For Zn3BeSeS3 (R3m), the thickness of a film with (11-20) faces that gives a mean nearest-neighbour distance of 2.2223 Å within 0.0020 Å is determined with PET-MAD-S 1.6, using UPET. Runs are possible only at the following settings: 3.8, 5.6, 7.5 and 9.4 Å.

The search is started at 5.6 Å, where 2.2072 Å is obtained.

A second run at 3.8 Å is needed, because the first value is too low and one run gives no direction. It yields 2.1794 Å.

The direction of the last step was incorrect. A run on the opposite side, at 9.4 Å, gives 2.2233 Å.

This lies within the tolerance of the target, and the search is stopped here.